The question was which of 12 films with (11-20) faces had an ionisation energy of 5.325 eV, within 0.050 eV. The ionisation energy was calculated with PBEsol in VASP 6.6.1, one candidate at a time.

Earlier calculations had already given the band gap for every candidate. These values are collected below.

```
candidate,crystal structure,film,band gap (eV)
BaSrI2F2(11-20),R-3m,4.3 Å,3.563
Si3Ge(11-20),P3m1,"7.7 Å, H-capped",1.577
Al2InAs3(11-20),P3m1,6.2 Å,0.331
AlCuTe2(11-20),P3m1,6.4 Å,0.229
VInC2(11-20),R3m,8.5 Å,0.160
HgS(11-20),wurtzite,4.2 Å,1.500
LaLuO3(11-20),P3m1,3.7 Å,2.922
AlN(11-20),wurtzite,9.4 Å,3.011
MgZnTe2(11-20),R3m,4.4 Å,2.618
Tl2BrCl(11-20),R-3m,4.5 Å,3.587
Si2GeSn(11-20),P3m1,"4.0 Å, H-capped",2.467
MgCd3Te4(11-20),R3m,6.9 Å,1.706
```

Previous results had indicated that, among films with (11-20) faces, a larger band gap usually meant a higher ionisation energy, and candidates were chosen with this in view. Starting with BaSrI2F2(11-20), the calculation gave 5.760 eV. This was too high, so a crystal with a smaller band gap was taken next: Si2GeSn(11-20), whose band gap was 2.467 eV. It gave 5.417 eV. As the value was above the target, Si3Ge(11-20) was calculated next, having a smaller band gap, 1.577 eV. It gave 4.820 eV. As the value was below the target, MgCd3Te4(11-20) was calculated next, having a larger band gap, 1.706 eV. It gave 5.360 eV. The crystal examined last was accordingly the one being looked for.